Memo: biaxial strain in the (0001) plane needed to reach a target strain normal to the plane for Si3Sn (P3m1)

Question: at which biaxial strain in the (0001) plane does the strain normal to the plane of Si3Sn (P3m1) reach -0.575 %, within 0.060 %? Calculations with r2SCAN in GPAW are used to answer it. Only the following settings can be checked: -2, -1, +1 and +2 %.

The first run, at -2 %, gives 0.671 %. At this stage the value is too high. Given that a crystal that is stretched in a plane usually gets thinner across it, -1 % is the setting to try. It returns 0.321 %. On a linear estimate the target lies at about +1.6 %. Running at the nearest available setting, +2 %, yields -0.583 %. The result meets the target (-0.575 %) within tolerance. Search complete.